The question is which strain along [001] under uniaxial stress brings the density of WMo (Cmmm) to 14.923 g/cm³, within 0.004 g/cm³. Calculations with PBEsol in VASP 6.6.1 answer it. The available settings are 0, +0.5, +1 and +1.5 %. No others can be run.

Run one is at +1 %. It gives 14.892 g/cm³.

So far the result is too low. Since stretching a crystal usually lowers its density, the next setting is 0 %. It gave 14.949 g/cm³.

The linear estimate from the last two runs is about +0.46 %. The closest setting on offer is +0.5 %. The result is 14.921 g/cm³.

The target is met at +0.5 %, with 14.921 g/cm³. In total, three runs were needed.

Run log, in order of execution:

```
strain (%)  density (g/cm³)
1                    14.892
0                    14.949
0.5                  14.921
```